Candidate search for a specified band gap among crystals that contain phosphorus

Calculations with PBE0@PBE in GPAW were run on one candidate at a time to find which of 11 crystals that contain phosphorus had a band gap of 1.64 eV, within 0.20 eV. Structural relaxation had been done earlier with LDA, and those structures were used as input. For each candidate, the mean atomic mass was known beforehand:

| candidate | mean atomic mass (u) |
|---|---|
| BP (wurtzite) | 20.9 |
| Al3AsP2 (P3m1) | 36.3 |
| AlP (wurtzite) | 29.0 |
| Al2GaP3 (P3m1) | 36.1 |
| Ga2AsP (R3m) | 61.3 |
| YZn3As2P (P-6m2) | 66.6 |
| K3P (P6_3/mmc) | 37.1 |
| CsZnBAsPO8 (P1) | 34.1 |
| In3AsP2 (P6_3mc) | 80.2 |
| GaIn2P3 (Cm) | 65.4 |
| GaPO4 (P3_121) | 27.4 |

The choice was guided by earlier results for crystals that contain phosphorus: in most of them, a higher mean atomic mass came with a smaller band gap.

The first candidate was GaPO4, with a band gap of 7.60 eV.

The value was too high. The search moved to a higher mean atomic mass with In3AsP2 (80.2 u), which gave 1.77 eV.

This crystal met the tolerance, and the search ended with it. In total, two runs were made.